Using PBEsol in SIESTA, I search for the biaxial strain in its plane that gives CdI2 (single layer) a mean nearest-neighbour distance of 3.0077 Å, with a tolerance of 0.0010 Å. In this workflow I am limited to the settings 0, +1, +2 and +3 %.

Starting at 0 %, I get 2.9791 Å. The value so far is too low. Since stretching a crystal usually moves its atoms apart, I moved to +2 %, which gave 2.9978 Å. A straight line through the last two runs reaches the target at about +3.1 %. The nearest available setting is +3 %, which gives 3.0078 Å. That is within the tolerance, so the search stops here.

For reference, here are all the runs from this workflow in the order in which they were carried out.

```
strain (%)  mean nearest-neighbour distance (Å)
0                                        2.9791
2                                        2.9978
3                                        3.0078
```